Screening of crystals of space group I4/mmm for a target density

To identify a crystal with a density of 4.00 g/cm³ (tolerance 0.10 g/cm³) among 10 crystals of space group I4/mmm, LDA calculations were run in CP2K 2026.2 for one candidate at a time. For all candidates, the mean atomic mass had been determined previously. The values are listed below.

| candidate | mean atomic mass (u) |
|---|---|
| SnF4 | 39 |
| In | 115 |
| Ca4As2O | 47 |
| VAl3 | 33 |
| Sn3SeS2 | 83 |
| YAg2B2C | 56 |
| In3Sb2P | 103 |
| Si2Sn | 58 |
| LaFe2Si2 | 61 |
| Ti2Ag | 68 |

For crystals of space group I4/mmm, previous results indicated that a higher mean atomic mass was mostly accompanied by a higher density. This trend was used to choose the next candidate.

Starting with Ti2Ag, we obtained 6.99 g/cm³.

The result was too high, so a crystal with a lower mean atomic mass was chosen next: VAl3, with a mean atomic mass of 33 u. It gave 3.95 g/cm³.

This matched the target of 4.00 g/cm³ within the tolerance, so this crystal was the one being looked for.